Using VASP with PBE+D3(BJ), we search for the pressure that brings the change in volume per atom of TaSbCl8 (Cmmm) to -5.4 % within 0.3 %. No setting other than 0.5, 1, 1.5 and 2 GPa can be sampled.

We start at 1.5 GPa and obtain -7.5 %. With the result below the target and only one point available, a run at 1 GPa tests the direction. It returns -5.5 %. The search is complete after two runs, since this value matches the target within the tolerance.